This search concerns Cu2O (Pn-3m): which strain along [111] under uniaxial stress gives a maximum zone-centre phonon frequency without LO shift of 639.4 cm⁻¹, within 0.2 cm⁻¹? Each run is a PET-OMat-S calculation in UPET. Only the settings 0, +1, +2 and +3 % are available, so the search is limited to these values.

At 0 %, the first result is 617.7 cm⁻¹. The value from the first run, made at the extreme setting, is too low. With only one direction left, we take +2 % next. The result is 639.5 cm⁻¹. That is within the tolerance, and the search ends after two runs.